For 11 films that contain nickel, the question is which one reaches a work function of 4.195 eV within 0.020 eV. One candidate after another is calculated with PBE, using GPAW. Each candidate's mean nearest-neighbour distance, from earlier calculations, appears in the table below.

\begin{tabular}{lrrr}
\hline
candidate & crystal structure & film & mean nearest-neighbour distance (Å) \\
\hline
Al2Ni(001) & Immm & 16.0 Å & 2.56 \\
NiSnAs2(11-20) & R3m & 8.0 Å & 2.45 \\
Al2CoNi(110) & P4/mmm & 8.2 Å & 2.44 \\
Zr2NiPt(001) & – & 8 Å, Pt at the surface & 2.67 \\
MnNiGe(11-20) & P6\_3/mmc & 8.2 Å & 2.44 \\
CoNiTe4(10-10) & P-3m1 & 10.0 Å & 2.51 \\
NiPdGe2(100) & Pmn2\_1 & 3.6 Å & 2.48 \\
Ni3Sb2As4(111) & – & 10 Å, Sb at the surface & 2.54 \\
Ni3Au2(111) & – & 10 Å, Au at the surface & 2.48 \\
NiCu5(110) & C2/m & 9.8 Å & 2.50 \\
CoNi2Si6(11-20) & P-3m1 & 3.8 Å & 2.31 \\
\hline
\end{tabular}

Previous results show a trend within films that contain nickel: a larger mean nearest-neighbour distance mostly goes with a smaller work function. The search uses this to choose.

First in line is CoNiTe4(10-10). Its calculated work function is 4.739 eV.

The value is above the target. Moving to a larger mean nearest-neighbour distance, the search turns to Zr2NiPt(001) (2.67 Å), which gives 4.185 eV.

That crystal meets the target of 4.195 eV, and the search stops here.